At which pressure does the band gap of GaAl3N4 (Pm-3m) come to 3.287 eV, within 0.020 eV? This was determined from HSE06@PBE calculations performed in GPAW 26.7.0. Structural relaxation had been performed separately, using PBEsol, before the properties were calculated. Runs are available at 0, 3, 6, 9 and 12 GPa and at no other settings.

At 12 GPa, the initial run gave a value of 3.575 eV. An extreme setting was used for the first run, and its value exceeded the target. The remaining candidates therefore all lay to one side of it. Moving to 9 GPa gave 3.478 eV.

A linear estimate based on the last two runs places the target near 3.1 GPa. We therefore calculated at 3 GPa, the closest available setting, and obtained 3.274 eV. With this value inside the tolerance, the search was concluded.